**Target work function of NbN (WC type): determination of the thickness of a film with (11-20) faces**

Target: a work function of 4.126 eV for NbN (WC type), within 0.005 eV, set by thickness of a film with (11-20) faces. Runs use r2SCAN in VASP 6.6.1. Structures had been relaxed with PBE before these calculations. Runs can be performed at 4.4, 5.9, 7.4 and 8.9 Å and at no other setting.

At 8.9 Å, the first result is 4.140 eV. The first run used an extreme setting and gave a value that is too high, which leaves settings on one side only. The next is 5.9 Å, giving 4.089 eV. With the target between the results at 5.9 Å and 8.9 Å, the next run at 7.4 Å gives 4.128 eV. The target 4.126 eV is met within the tolerance, which ends the search after three runs.

Below, the same runs appear in the order in which they were carried out.

```
thickness (Å)  work function (eV)
8.9                         4.140
5.9                         4.089
7.4                         4.128
```